Tuning the volume per atom of K2Ba3Sr3 (R3m) through the share of Sr replaced by Ca

The aim of this part of the work was to locate the share of Sr replaced by Ca for which the volume per atom of K2Ba3Sr3 (R3m) equals 58.68 Å³ within a tolerance of 0.30 Å³. The calculations were carried out with PBE in CP2K. Since runs are possible only at 0, 33.3, 66.7 and 100 %, the answer is restricted to these values.

Starting at 33.3 %, we obtain 60.45 Å³.

With the value above the target and only one run available, we probed the dependence with a calculation at 100 %, which gives 56.38 Å³.

The straight line defined by the last two results crosses the target at approximately 62 %, so the next run was made at 66.7 %, the nearest available setting. It yields 58.58 Å³.

This value lies within the tolerance, so the search was complete after three runs.